Which biaxial strain in the (001) plane gives GaIn2P3 (I-4m2) a minimum direct gap of 1.647 eV, within 0.005 eV? Runs with HSE06@PBE in GPAW settle the question. The geometries used here had been relaxed with PBEsol. Calculations are available only at the following settings: -3, -2, -1 and 0 %.

The first run, at 0 %, gives 1.575 eV.

Since the first run sat at the edge of the available settings and fell short, the next run uses -2 % from the remaining side. The result is 1.647 eV.

The result meets the target of 1.647 eV within the tolerance, so no further run is needed. The search took two runs.